## Target density of states near the Fermi level within sheets that contain iodine

Looking for a density of states near the Fermi level of 0.880 states/eV per atom within 0.020 states/eV per atom among 9 sheets that contain iodine, calculating one candidate at a time with rev-vdW-DF2 in VASP. Below is the mean nearest-neighbour distance per candidate, as found in earlier calculations.

```
candidate                 form  mean nearest-neighbour distance (Å)
TaInPI            single layer                                 2.62
MoPI                  4 layers                                 2.56
FeCoPI            single layer                                 2.24
FeI2        parallel, I over I                                 2.80
Fe2AsI                4 layers                                 2.48
CoNiI4                2 layers                                 2.66
LiFeI4                2 layers                                 2.77
FeCuI4                2 layers                                 2.73
CrPI       parallel, P over Cr                                 2.50
```

Earlier results for sheets that contain iodine show that those with a larger mean nearest-neighbour distance mostly have a higher density of states near the Fermi level, which helps pick the next candidate. Run 1 is FeCuI4, and the density of states near the Fermi level comes out as 1.026 states/eV per atom. The last result is above the target, so the search moves to a smaller mean nearest-neighbour distance. TaInPI, with 2.62 Å, gives 0.585 states/eV per atom. Linear estimate: a mean nearest-neighbour distance of about 2.69 Å. The nearest remaining candidate is CoNiI4 at 2.66 Å, which gives 0.693 states/eV per atom. After three runs, the search ends without a suitable crystal. By the guiding rule and what we've computed, its mean nearest-neighbour distance should lie between 2.66 Å and 2.73 Å. No untried candidate does. The best we got was 1.026 states/eV per atom, for FeCuI4.